The question here is which of 8 crystals of space group Cmmm has a minimum direct gap of 2.14 eV, within 0.02 eV. The minimum direct gap is calculated for one candidate at a time with vdW-DF in SIESTA. Listed below is the mean atomic mass of each candidate, which is already known.

| candidate | mean atomic mass (u) |
|---|---|
| Ta2O5 | 63.1 |
| Ba2SrHfTi2O9 | 52.0 |
| HfSiO4 | 45.1 |
| ZrTiO4 | 33.8 |
| HfSnO4 | 60.2 |
| Ba2SrZrTi2O9 | 46.2 |
| Ba2SrTi2SnO9 | 48.0 |
| TiSiO4 | 23.3 |

Within crystals of space group Cmmm, earlier results show that the minimum direct gap is mostly larger where the mean atomic mass is higher. This tendency guides the selection.

First, Ta2O5 is calculated, giving a minimum direct gap of 2.75 eV. Next comes Ba2SrZrTi2O9, chosen for its lower mean atomic mass of 46.2 u because the last result was too high, and it yields 2.14 eV. The tolerance is satisfied, which identifies this crystal as the one the search was looking for.